Finding the strain along [001] under uniaxial stress that gives ScInN2 (P4/mmm) a chosen maximum zone-centre phonon frequency without LO shift

The question: at which strain along [001] under uniaxial stress does the maximum zone-centre phonon frequency without LO shift of ScInN2 (P4/mmm) reach 530.3 cm⁻¹, within 2.0 cm⁻¹? Calculations with LDA in VASP answer it. Only the settings -1, -0.5, 0, +0.5 and +1 % are open to us.

The starting point is 0 %. There the value is 520.5 cm⁻¹. This value is too low. One run does not show which way to go. So a second run is made at −1 %, and it gives 540.5 cm⁻¹. Draw a straight line through the last two results. It meets the target near −0.49 %. We run the nearest setting, −0.5 %, and get 530.2 cm⁻¹. This falls within the tolerance. No further runs are needed.